At which biaxial strain in the (0001) plane does the in-plane stress of TaNb3Co8 (R3m) reach 4.025 GPa, within 0.900 GPa? Calculations with PBE in VASP 6.6.1 answer this. The data set covers -2, -1, +1 and +2 % and no other settings.

At +2 %, the first run gives 8.121 GPa. The last value was too high. It is known that more stretching needs more tensile stress. The next run therefore uses -1 %, and the result is -4.783 GPa.

A linear estimate places the target at about +1.0 %. So the next run is at +1 %, which gives 4.325 GPa. This is close enough to 4.025 GPa. The search is complete.